A crystal with a density of 4.464 g/cm³ within 0.100 g/cm³ is sought among 11 crystals of space group P-4m2 that contain nitrogen. The calculations, performed one candidate at a time, employ PBE in the unnamed code.

Known values of mean atomic mass for the candidates are given below.

```
candidate,mean atomic mass (u)
GaInN2,53
V3Ga2Fe3N2,49
V3Mn3Ga2N2,49
Al2Ga3InN6,38
V3Zn3Ga2N2,52
Cd2Co3Cu3N2,62
Ga4P3N,48
In2PN,69
V3Ga2Co3N2,50
ScGaN2,36
B2PN,17
```

Among crystals of space group P-4m2 that contain nitrogen, previous calculations indicate that a higher mean atomic mass generally accompanies a higher density, and the selection is made accordingly. For the first candidate, V3Zn3Ga2N2, the calculation yields 6.044 g/cm³. The value lies above the target. The next candidate, ScGaN2, has a lower mean atomic mass of 36 u and gives 4.490 g/cm³. This identifies the crystal sought, and no further candidates need to be examined.